**Searching crystals that contain arsenic for a target Debye temperature**

Which of 10 crystals that contain arsenic has a Debye temperature of 366 K, within 7 K? This is found by calculations with PET-OMat-S in UPET, one candidate at a time. Known values of mean atomic mass are given for all candidates in the following table.

| candidate | mean atomic mass (u) |
|---|---|
| Ba2Ca3As2O2 (I4/mmm) | 64 |
| Al3GaSbAs3 (R3m) | 62 |
| NaZnAs (P4/nmm) | 54 |
| In4SbAs2P (Cmmm) | 95 |
| ZnTlAsSe (R3m) | 106 |
| ZnAlAsS (R3m) | 50 |
| In5As2P3 (R3m) | 82 |
| AlInAs2 (P4/mmm) | 73 |
| CaMgAsI (Pmm2) | 67 |
| FeAsO4 (Cmcm) | 32 |

For crystals that contain arsenic, earlier results indicate that a higher mean atomic mass mostly goes with a lower Debye temperature. The candidates are chosen with this in mind.

The first candidate is FeAsO4. Its Debye temperature comes out as 493 K. The value is too high. The next candidate, Al3GaSbAs3, has a higher mean atomic mass (62 u). For it, 335 K is obtained. A straight line through the last two results puts the target at a mean atomic mass of about 56 u. Of the crystals left, NaZnAs comes nearest, with 54 u. It gives 259 K. The rule of thumb fails for NaZnAs. Its result lies further from the target. The mean atomic mass alone is not enough. The search proceeds. Since the value lies below the target, we choose ZnAlAsS for its lower mean atomic mass, 50 u. Its result is 365 K. This crystal meets the requirement. The search is finished after four runs.